This section searches 12 crystals of space group I-42m for an effective hole mass of 0.28 mₑ, with a tolerance of 0.07 mₑ. We compute the effective hole mass of one candidate after another with PBEsol in VASP.

The starting point is the minimum direct gap of each candidate, which earlier calculations supply as follows.

| candidate | minimum direct gap (eV) |
|---|---|
| HfCu2HgS4 | 0.8 |
| ZnCu2SiSe4 | 0.4 |
| CaMgTi2O6 | 2.4 |
| Zr2HfSiO8 | 4.4 |
| ZrTi3O8 | 2.5 |
| ScAl2BiO6 | 2.6 |
| KLaHf2O6 | 4.1 |
| CaLi2GeO4 | 4.4 |
| In4AsP3 | 0.3 |
| ZrHf2TiO8 | 3.5 |
| MgZn3O4 | 1.3 |
| Hf3TiS8 | 0.6 |

Earlier results for crystals of space group I-42m show that those with a larger minimum direct gap mostly have a larger effective hole mass. This guides the choice of candidates.

The first candidate is HfCu2HgS4, and its effective hole mass comes out as 1.04 mₑ.

Too high a value calls for a smaller minimum direct gap. With 0.4 eV, ZnCu2SiSe4 fits, and its calculation yields 0.18 mₑ.

The value lies below the target. We therefore choose Hf3TiS8, with a larger minimum direct gap of 0.6 eV, and obtain 0.48 mₑ.

This search does not reach its target of 0.28 mₑ. After three runs, the results and the guiding rule confine the minimum direct gap of the wanted crystal to values between 0.4 eV and 0.6 eV, a range that no untried candidate occupies. The value nearest to it is 0.18 mₑ, obtained for ZnCu2SiSe4.